To find out at which biaxial strain in the (001) plane the volume per atom of SrTiNbSnO6 (F-43m) equals 12.19 Å³ within 0.03 Å³, a series of PET-OMAD-S runs was made in UPET 0.3.1. Runs exist for -1.5, -0.75, 0, +0.75 and +1.5 % and for no other settings.

The search begins at 0 %, with a result of 12.43 Å³. The value so far is too high. Since stretching a crystal usually gives it more volume, the next setting to try is -1.5 %, which gives 12.18 Å³. This is close enough to the target of 12.19 Å³, and the search ends after two runs.